Target: a density of 10.9 g/cm³ within 0.3 g/cm³, among 11 crystals of three elements. Each candidate is calculated in turn with PBEsol in VASP. Known mean atomic mass of the candidates:

```
candidate              mean atomic mass (u)
Li2AuBi (F-43m)                      104.96
Ba3EuSi8 (Cmmm)                       65.72
Mg7HgTe8 (Pm)                         86.97
HfNb3B8 (P6/mmm)                      45.31
MgZnTe2 (P3m1)                        86.22
Al5Co2Cu (Pm)                         39.54
MgZn3S4 (P-43m)                       43.59
InAgAu (half-Heusler)                139.89
MnNiSi (P6_3/mmc)                     47.24
Na5In3O4 (I4/mmm)                     43.62
Hf2GaRh (Pmmm)                       132.40
```

In earlier results for crystals of three elements, the density is mostly higher where the mean atomic mass is higher. Candidates are chosen accordingly.

The search starts with MnNiSi, whose density comes out as 7.1 g/cm³.

Too low, hence a higher mean atomic mass. Mg7HgTe8, at 86.97 u, gives 4.3 g/cm³.

Contrary to the rule of thumb, the value for Mg7HgTe8 departs from the target. Other factors than mean atomic mass matter, and the search goes on. To bring the value up, InAgAu with a higher mean atomic mass (139.89 u) is calculated next: 10.8 g/cm³.

The result is within the tolerance, and this crystal is the one sought.